# Finding the biaxial strain in the (0001) plane that gives TiSe2 (CdI2 type) a wanted mean nearest-neighbour distance

Here we search for the biaxial strain in the (0001) plane that gives TiSe2 (CdI2 type) a mean nearest-neighbour distance of 2.541 Å, within 0.001 Å, using PBE+D3(BJ) in VASP. Only the settings -3.6, -2.4, -1.2 and 0 % are available for runs.

Start with -1.2 %: the result is 2.533 Å.

So far the result is too low. We know that stretching a crystal usually moves its atoms apart, so we move to 0 % and get 2.541 Å. That is close enough to 2.541 Å, so we stop.